Exercise: the volume per atom of Sc3In2N5 (I4/mmm) as a function of the biaxial strain in the (001) plane

For Sc3In2N5 (I4/mmm), we look for the biaxial strain in the (001) plane at which the volume per atom comes to 11.810 Å³, allowing a deviation of 0.010 Å³. Each run uses PET-MAD-S 1.6 in UPET 0.3.1. Calculations are available only at the following settings: 0, +0.5, +1 and +1.5 %.

A first calculation at +0.5 % returns 11.879 Å³. Recall that stretching a crystal usually gives it more volume. The value so far being too high, the next run takes 0 %, and the result is 11.806 Å³. Here the result meets the target within the tolerance, and the search is complete after two runs.